For LaGa2Pt3 (P6/mmm), we want a mean nearest-neighbour distance of 2.720 Å (within 0.001 Å) and ask which biaxial strain in the (0001) plane gives it. Calculations with MACE-MPA-0 in MACE were used to find out. Only the settings 0, +1, +2 and +3 % were possible for the runs.

We started at 0 % and got 2.708 Å. Since stretching a crystal usually moves its atoms apart and our value was too low, it made sense to try +1 % next. That run gave 2.712 Å. Drawing a straight line through the last two results puts the target near +3.0 %, so we ran the closest available setting, +3 %, and got 2.720 Å. That lies within the tolerance of the target, so no more runs are needed.

All of the runs described so far are summarised in the table below, in the order in which they were made.

| strain (%) | mean nearest-neighbour distance (Å) |
|---|---|
| 0 | 2.708 |
| 1 | 2.712 |
| 3 | 2.720 |